The aim was to find the strain along [001] under uniaxial stress for which the density of AlRu (CsCl type) equals 8.118 g/cm³ to within 0.005 g/cm³. To this end, PBEsol calculations were run with VASP. No runs can be carried out except at -1.6, -0.8, 0, +0.8 and +1.6 %.

The starting point was 0 %, for which 8.069 g/cm³ was found.

So far the result is too low. It is known that stretching a crystal usually lowers its density. Accordingly, -1.6 % is chosen as the next setting, and 8.116 g/cm³ is obtained. This lies within the tolerance, and the search is ended.